Here, 13 crystals with the rock-salt structure are candidates, and the task is to find one whose Fermi velocity is 4.75 ×10⁵ m/s, within 0.40 ×10⁵ m/s. Fermi velocity is calculated for each in turn with PBE in GPAW.

Earlier calculations give the volume per atom for each candidate, as listed below.

| candidate | volume per atom (Å³) |
|---|---|
| HfGe | 20.2 |
| VC | 9.1 |
| PdO | 11.7 |
| NbP | 16.3 |
| BiSe | 29.2 |
| InSi | 22.2 |
| YBi | 31.7 |
| GeSb | 24.5 |
| VO | 9.3 |
| NiO | 9.4 |
| NiSb | 18.2 |
| LaSe | 28.4 |
| GaSi | 18.3 |

In earlier results for crystals with the rock-salt structure, crystals with a larger volume per atom mostly show a higher Fermi velocity, and the candidates are chosen accordingly.

1. The first candidate is BiSe, with a Fermi velocity of 9.45 ×10⁵ m/s.
2. GaSi follows, as its volume per atom of 18.3 Å³ is smaller and the last result was too high. The result is 13.26 ×10⁵ m/s.
3. GaSi moved the result away from the target. Volume per atom is evidently not the only factor, and the search continues. VC follows, as its volume per atom of 9.1 Å³ is smaller and the last result was too high. The result is 4.57 ×10⁵ m/s.

With the target of 4.75 ×10⁵ m/s met within the tolerance, this crystal is the one that was looked for.